The target is a lattice parameter a of 6.0623 Å ± 0.0040 Å for InTe (rock salt). The required pressure is found from PBEsol runs in GPAW. The accessible settings are restricted to 0, 0.5, 1 and 2 GPa.

The first run, at 0 GPa, gives 6.1405 Å.
The value is too high. Since pressure usually shortens the lattice parameters, the next setting is 0.5 GPa, which gives 6.1203 Å.
The linear estimate is about 1.94 GPa. Its nearest available setting, 2 GPa, returns 6.0650 Å.
This meets the target of 6.0623 Å within tolerance, ending the search after three runs.

All runs described above are listed below in the order performed.

| pressure (GPa) | a (Å) |
|---|---|
| 0 | 6.1405 |
| 0.5 | 6.1203 |
| 2 | 6.0650 |